**Target electron affinity of ZnSe (zinc blende): determination of the thickness of a film with (110) faces**

At which thickness of a film with (110) faces does the electron affinity of ZnSe (zinc blende) reach 3.986 eV, within 0.020 eV? Calculations with PBEsol in GPAW 26.7.0 answer this. Settings other than 6, 10, 13.9 and 17.9 Å are not available.

At 10 Å, the first result is 3.871 eV. This is too low, and one run does not show which way to go, so a second run follows at 17.9 Å. It gives 4.084 eV. The target lies between the results at 10 Å and 17.9 Å, so the next run is at 13.9 Å, between them. It gives 4.000 eV. The target 3.986 eV is met within the tolerance, which ends the search after three runs.